For 9 crystals of three elements, the maximum zone-centre phonon frequency without LO shift is calculated successively with PBE+D3(BJ) in the unnamed code until one is found with a value of 320.48 cm⁻¹, within 10.00 cm⁻¹. The bulk moduli of the candidates are known from previous calculations and are given below.

```json
[
  {"candidate": "Hf3Se2S4 (P-3m1)", "bulk modulus (GPa)": 37},
  {"candidate": "TiPtS4 (P2/m)", "bulk modulus (GPa)": 45},
  {"candidate": "NbSbS4 (P2/m)", "bulk modulus (GPa)": 39},
  {"candidate": "WMo3S8 (P-6m2)", "bulk modulus (GPa)": 62},
  {"candidate": "SiPbO3 (Cmcm)", "bulk modulus (GPa)": 130},
  {"candidate": "GaAgO2 (P4/mmm)", "bulk modulus (GPa)": 111},
  {"candidate": "HfSnS4 (P-3m1)", "bulk modulus (GPa)": 37},
  {"candidate": "Sb4Te3S3 (P2/m)", "bulk modulus (GPa)": 37},
  {"candidate": "Zr3Se4S2 (C2/m)", "bulk modulus (GPa)": 37}
]
```

In crystals of three elements, a higher bulk modulus has usually been associated with a higher maximum zone-centre phonon frequency without LO shift. This observation, limited to crystals of three elements, guides the order in which candidates are examined. The first calculation concerns GaAgO2 and yields a maximum zone-centre phonon frequency without LO shift of 643.11 cm⁻¹. Because this value is above the target, the next calculation concerns NbSbS4, whose bulk modulus is lower, at 39 GPa. It returns 333.21 cm⁻¹. The value lies above the target. The next candidate is therefore Hf3Se2S4, with a lower bulk modulus of 37 GPa, and its calculation yields 323.90 cm⁻¹. Accordingly, this is the crystal sought, and no further candidates need to be examined.